**Finding a crystal with a target band gap among crystals that contain nitrogen**

Here we search among 11 crystals that contain nitrogen for a crystal with a band gap of 0.5 eV, give or take 0.1 eV. Each candidate is calculated separately with SCAN in VASP 6.6.1. It is important to know that the atomic positions and cell shapes came from an earlier relaxation with PBEsol.

For each candidate the mean atomic mass is known in advance, as the following table shows.

\begin{tabular}{lr}
\hline
candidate & mean atomic mass (u) \\
\hline
Hf2Ta3CN4 (Cm) & 96.79 \\
YSc3In2N6 (Pmm2) & 44.79 \\
ScInN2 (I-42d) & 46.95 \\
ZrMoN2 (P-6m2) & 53.80 \\
In3AsPN (Imm2) & 77.39 \\
B5As2N3 (R3m) & 24.59 \\
AgNO3 (R3m) & 33.97 \\
Al4In2As5N (P3m1) & 60.52 \\
Al3PN2 (Cmc2\_1) & 23.32 \\
ZrHf2Sn3N8 (C2/m) & 65.46 \\
Ga3AlN4 (Cm) & 36.52 \\
\hline
\end{tabular}

Earlier work on crystals that contain nitrogen shows a trend that helps here, since a higher mean atomic mass tends to come with a smaller band gap. Following this trend, we can pick the next candidate more sensibly.

We begin with Al3PN2, whose band gap comes out as 2.9 eV.

The result is too high. Following our rule, we turn to ZrHf2Sn3N8, which has a higher mean atomic mass of 65.46 u, and obtain 0.5 eV.

That is close enough to 0.5 eV, which makes this crystal the one we wanted. We needed two runs to find it.